Using optB88-vdW in VASP 6.6.1, candidates from 8 crystals that contain barium are calculated one after another until one has a minimum direct gap of 0.644 eV, within 0.070 eV. The structures used here were relaxed with PBE in advance.

The mean atomic mass of each candidate is already known:

```
candidate          structure  mean atomic mass (u)
BaSnO3      cubic perovskite                    61
Ba2TiSnO6               Pmm2                    54
Ba2TaBiO6              Fm-3m                    76
BaCaZr2O6             P4/mmm                    46
Ba2TiSnO6             P4/mmm                    54
Ba3Ti2SnO9            P4/mmm                    51
Ba2ZrTiO6             P4/mmm                    51
Ba2YInTe5             Cmc2_1                   124
```

The choice is guided by earlier results for crystals that contain barium: where the mean atomic mass is higher, the minimum direct gap is mostly smaller. The first candidate is Ba2TaBiO6. Its minimum direct gap comes out at 2.736 eV. That is too high, so a crystal with a higher mean atomic mass is next: Ba2YInTe5, at 124 u. It gives 0.667 eV. This is the crystal that was sought, and the search ends.